This section finds the share of N replaced by As at which the shear modulus of InN (zinc blende) comes to 55.83 GPa, within 1.00 GPa, using calculations with r2SCAN in VASP. Calculations are available only at 0, 25, 50, 75 and 100 %.

The calculation at 100 %, the first in the series, gives 28.77 GPa.

At the first setting, which lies at the edge of the range, the value was too low. The search continues on the only side left, with 50 %, and the result is 32.50 GPa.

The last step went the right way but not far enough, so the next run is at 25 %, further on. It gives 41.25 GPa.

The direction was right, but the step was too short. A run at 0 %, further along, gives 55.33 GPa.

The result is within the tolerance, and with that the search is complete after four runs.